Using rev-vdW-DF2 in VASP, we search for the pressure at which the volume per atom of SnPbTeS (R3m) equals 27.1 Å³, give or take 0.1 Å³. Since calculations could be done at 0, 1.5, 3, 4.5 and 6 GPa only, the question must be answered among these values.

We begin at 0 GPa and obtain 29.2 Å³.

3 GPa is the next choice: the value is too high, and pressure lowers the volume per atom. It yields 27.7 Å³.

Fitting a straight line to the last two runs puts the target at about 4.2 GPa. We take 4.5 GPa, as close as we can get, and find 27.0 Å³.

We have thus reached 27.1 Å³ within the tolerance, and the search finishes here.